### Biaxial strain in the (001) plane required for a given density of TiO2 (P4_2/mnm)

Calculations with r2SCAN+D3(BJ) in the unnamed code determine which biaxial strain in the (001) plane brings the density of TiO2 (P4_2/mnm) to 4.338 g/cm³, within 0.006 g/cm³. The settings at which a run can be performed are -1, -0.5, 0, +0.5 and +1 %, and no intermediate values are available.

The first run, at +0.5 %, gives 4.254 g/cm³. 0 % is chosen next because the value so far is too low and stretching a crystal usually lowers its density. It gives 4.284 g/cm³. By a linear estimate through the last two points, the target lies at about -0.90 %. The next run uses -1 % and yields 4.341 g/cm³. This meets the target of 4.338 g/cm³ within the tolerance, and the search is complete after three runs.